### Choice of biaxial strain in the (001) plane for a required volume per atom in AlNi (CsCl type)

We need the biaxial strain in the (001) plane that brings the volume per atom of AlNi (CsCl type) to 11.900 Å³, within 0.020 Å³. Runs are made with r2SCAN in the unnamed code. Results can be obtained only for -1.5, -0.75, 0, +0.75 and +1.5 %.

The first run is at 0 %. It gives 11.730 Å³. Current result: too low. From physics, stretching a crystal usually gives it more volume. So the search moves to +0.75 %. Result: 11.820 Å³. The last two points, joined by a straight line, hit the target near +1.42 %. Next run: +1.5 %. Result: 11.907 Å³. The result is close enough to 11.900 Å³. The search ends here, after three runs.